Of 15 films that contain aluminium, one was sought with an ionisation energy of 4.91 eV, within 0.10 eV. The ionisation energy was calculated candidate by candidate, using SCAN in VASP. Structures used here came from an earlier relaxation with PBE. The table below records the band gap of the candidates, taken from earlier calculations.

| candidate | crystal structure | film | band gap (eV) |
|---|---|---|---|
| AlGaPN(11-20) | P3m1 | 7.0 Å | 1.8 |
| YAl3N4(100) | C2/m | 19.8 Å | 1.4 |
| Al2Ga3As3P2(11-20) | R3m | 8.0 Å | 1.4 |
| Sc3AlN4(11-20) | R-3m | 6.3 Å | 1.5 |
| Al2InSb3(11-20) | P3m1 | 9.0 Å | 1.0 |
| ScAlN2(11-20) | P3m1 | 10.0 Å | 2.6 |
| AlInSbAs(11-20) | R3m | 4.4 Å | 1.7 |
| AlInAs2(11-20) | R3m | 8.4 Å | 1.5 |
| Al2O3(0001) | R-3c | 8.7 Å | 5.4 |
| AlGa2As2P(010) | Imm2 | 8.0 Å | 1.3 |
| AlB2N3(100) | I-4m2 | 8.2 Å | 1.9 |
| LaLu2AlO6(11-20) | – | 8 Å, Al at the surface | 4.2 |
| YAlO3(11-20) | R-3c | 10.6 Å | 4.5 |
| Al2InAs3(010) | Imm2 | 18.7 Å | 1.1 |
| MgAl2N2(11-20) | R-3m | 9.1 Å | 1.0 |

The next candidate was chosen using earlier results for films that contain aluminium, in which a larger band gap mostly came with a higher ionisation energy.

The search began with YAlO3(11-20). Result: 6.77 eV. Result too high. Moved to a smaller band gap with AlGaPN(11-20) (1.8 eV): 5.47 eV. Too high, so a crystal with a smaller band gap was taken next: Al2InSb3(11-20) (band gap 1.0 eV). It gave 4.96 eV. Its result lay within the tolerance, so this was the crystal looked for. The search ended after three runs.